Here I determine, with PBEsol calculations in VASP, the strain along [010] under uniaxial stress at which MnCdS2 (Cm) has a volume per atom of 22.241 Å³ within 0.008 Å³. I could only run the calculations at -2.4, -1.6, -0.8 and 0 %.

At 0 %, the first result is 22.343 Å³.

The value so far is too high. Since stretching a crystal usually gives it more volume, I moved to -1.6 %, which gave 22.246 Å³.

This falls within the tolerance, so I ended the search.